This page records a search among 10 crystals that contain silver for a Fermi velocity of 6.71 ×10⁵ m/s (tolerance 0.10 ×10⁵ m/s). Each candidate was calculated individually with AM05 as implemented in VASP. The mean nearest-neighbour distance of each candidate is known from earlier calculations and is listed in the table below.

| candidate | structure | mean nearest-neighbour distance (Å) |
|---|---|---|
| AgPt | Pmmn | 2.74 |
| ScAg | CsCl type | 2.93 |
| AlCoAgPt | F-43m | 2.62 |
| KAg2Sb | Heusler | 3.10 |
| InCuAgRu | Pmmm | 2.71 |
| AlAgPtRu | F-43m | 2.66 |
| MnCoAgGe | F-43m | 2.59 |
| Zr2Ag | I4/mmm | 2.99 |
| AgMo | P4/nmm | 2.67 |
| ZnNiAg2 | P4/mmm | 2.71 |

The selection is guided by earlier results for crystals that contain silver: in these, a larger mean nearest-neighbour distance mostly goes with a higher Fermi velocity. A first calculation on AgMo yields 4.01 ×10⁵ m/s. The next candidate is Zr2Ag, selected for its larger mean nearest-neighbour distance of 2.99 Å, since the previous value was too low. Its result is 4.17 ×10⁵ m/s. The value lies below the target. KAg2Sb, whose mean nearest-neighbour distance is larger at 3.10 Å, is therefore calculated next and gives 6.76 ×10⁵ m/s. The result falls within the tolerance, so this crystal is the one that was looked for, and the search ends after three runs.